# Finding the share of Th replaced by Gd that gives ThFe3 (R-3m) the wanted maximum atomic spin moment

This memo tracks a search on ThFe3 (R-3m). The share of Th replaced by Gd is varied until the maximum atomic spin moment is 2.08 μB within 0.20 μB. All runs use PBEsol in the unnamed plane-wave code. The calculations cover 0, 33.3, 66.7 and 100 %. No other settings are available.

First run, at 33.3 %: 6.71 μB. That is too high. One run does not show which way to go, so a second run is made at 100 %. It gives 6.82 μB. The change made it worse. We reverse and run at 0 %. It gives 2.21 μB. This is within the tolerance. The search ends after three runs.